Crystals with the fluorite structure: locating a crystal with a chosen density

This search covers 15 crystals with the fluorite structure. We seek a density of 7.417 g/cm³ within 0.500 g/cm³. Each candidate is calculated in turn with PBE in VASP.

For each candidate, the known mean atomic mass is given below.

| candidate | mean atomic mass (u) |
|---|---|
| MoSi2 | 51 |
| CuPt2 | 151 |
| WSb2 | 142 |
| IrF2 | 77 |
| CdH2 | 38 |
| AuOs2 | 192 |
| NbTe2 | 116 |
| TeO2 | 53 |
| KBe2 | 19 |
| ScSi2 | 34 |
| GeSn2 | 103 |
| AgBi2 | 175 |
| TiHg2 | 150 |
| TlRu2 | 136 |
| WBi2 | 201 |

For crystals with the fluorite structure, mean atomic mass and density mostly rise together in earlier results. A higher mean atomic mass therefore suggests a higher density.

1. The first candidate is AgBi2. Its density comes out at 9.796 g/cm³.
2. Too high, so a crystal with a lower mean atomic mass is tried: WSb2, at 142 u, which gives 9.779 g/cm³.
3. Since the value is too high, we try NbTe2. Its mean atomic mass of 116 u is lower. The result is 7.158 g/cm³.

It meets the target within the tolerance. The search ends after three runs.